At which biaxial strain in the (0001) plane does the c-axis phonon-limited resistivity at 300 K of Re (hcp) come to 8.49 μΩ cm, to within 0.20 μΩ cm? Calculations with PBEsol in the unnamed code are used to answer this. Calculations are available only at the following settings: -2.4, -1.2, 0, +1.2 and +2.4 %.

A first calculation at 0 % returns 10.04 μΩ cm. Being too high, this value calls for a second run, since the direction cannot be inferred from one point. At -1.2 % the result is 8.59 μΩ cm. This lies within the tolerance around the target of 8.49 μΩ cm, and the search ends after two runs.